Control of density in Na3BrCl2 (P-6m2) by biaxial strain in the (0001) plane

We determine, with SevenNet-0 calculations in SevenNet, the biaxial strain in the (0001) plane that brings the density of Na3BrCl2 (P-6m2) to 2.48 g/cm³ within 0.01 g/cm³. Calculations are available only at -3, -1.5, 0, +1.5 and +3 %.

At +1.5 %, the first run yields 2.40 g/cm³. So far the value is too low. The next setting, 0 %, is chosen on the side indicated by the fact that stretching a crystal usually lowers its density, and it gives 2.46 g/cm³. The change was in the right direction, though too small, so -1.5 % is tried next, with 2.52 g/cm³. Between the adjacent settings -1.5 % and 0 % the result crosses 2.48 g/cm³, but neither run is within the tolerance. Of the two, 0 % comes closest with 2.46 g/cm³. Interpolating linearly, the target would be reached near -0.5 %.